# Locating a crystal with a chosen mean nearest-neighbour distance among crystals that contain oxygen

Using PET-MAD-S 1.6+D3(BJ) in UPET 0.3.1, we went through 11 crystals that contain oxygen one candidate at a time, looking for one with a mean nearest-neighbour distance of 2.227 Å, within 0.010 Å.

The mean atomic mass of each candidate is already available, as the following table shows.

```
candidate  structure  mean atomic mass (u)
SnO2        P4_2/nmc                  50.2
ZrHfSe2O2       Pmm2                  76.6
Al2O3           R-3c                  20.4
MgSnO2            Pm                  43.8
In2O3           Fdd2                  55.5
BaO2          I4/mmm                  56.4
HfSi2GeO8       Imm2                  36.3
ZrO2        I4_1/amd                  41.1
ZnSnO2            Pm                  54.0
BaTiO3           R3m                  46.6
LiWSbO6         Imma                  45.4
```

Among crystals that contain oxygen, a higher mean atomic mass has mostly gone together with a larger mean nearest-neighbour distance in earlier results. This trend guides which candidate we try next. First in line is HfSi2GeO8. Its mean nearest-neighbour distance is 1.797 Å. Being below the target, this calls for a candidate with a higher mean atomic mass. ZrHfSe2O2, at 76.6 u, gives 2.228 Å. This meets the target of 2.227 Å within the tolerance, so the search ends with this crystal.